Ta2Nb2CN3 (I4/mmm): reaching a target density by varying the pressure

For Ta2Nb2CN3 (I4/mmm), we look for the pressure that brings the density to 11.21 g/cm³, allowing a tolerance of 0.02 g/cm³. Each run is a CHGNet 0.3.0 calculation in the chgnet package. The settings open to us are limited to 0, 2.5, 5, 7.5 and 10 GPa, so only these can be considered.

Our starting point is 2.5 GPa. There the result is 11.33 g/cm³. We know that pressure raises the density. With the current value too high, this points to 0 GPa as the next setting, and the run there gives 11.22 g/cm³. That lies close enough to the target of 11.21 g/cm³, and the search is complete after two runs.